Finding the biaxial strain in the (001) plane at which AlGa2N3 (I-4m2) has a desired band gap

Using VASP with HSE06, we searched for the biaxial strain in the (001) plane that brought the band gap of AlGa2N3 (I-4m2) to 3.721 eV, within a tolerance of 0.004 eV. Structural relaxation had been performed beforehand with PBEsol. Only the settings -1, -0.5, 0, +0.5 and +1 % were available for the calculations.

The first run, at -1 %, gave 3.809 eV.
An extreme setting was used first, and its result was too high. This left settings on one side only. Of these, 0 % was calculated next, with a result of 3.769 eV.
Drawing a straight line through the last two points gave an estimate of about +1.20 %. The nearest available setting was +1 %, which gave 3.720 eV.
The result was accordingly accepted as matching the target of 3.721 eV, and the search was stopped.